The question was which of 13 crystals of space group Cm had a band gap of 5.007 eV, within 0.100 eV. The band gap was calculated for one candidate at a time with PBE0@PBE in GPAW. Before these calculations, all structures had been relaxed with PBE.

The candidates are listed below with their known mean atomic mass.

```
candidate       mean atomic mass (u)
Sb2Te2Se                      115.54
MgZn5S6                        45.30
MgCdO2                         42.18
ZnCd2HgSe4                    100.83
Cs4TeSe5                      105.41
NaSiGeN3                       27.62
MgZn3Cd3O7                     47.83
AlGa3B2P6                      36.97
Ga3AlN4                        36.52
Zn3Al2GaIn3O12                 40.77
Al2GaN3                        27.62
AlGa2InO6                      37.72
InAlN2                         42.45
```

In earlier results for crystals of space group Cm, those with a higher mean atomic mass tended to have a smaller band gap. Candidates were chosen with this in mind. The calculation for Zn3Al2GaIn3O12, the starting candidate, gave 4.130 eV. Too low. The search moved to a lower mean atomic mass and chose NaSiGeN3, at 27.62 u, which gave 4.982 eV. The search ended here, since this was the crystal that had been sought.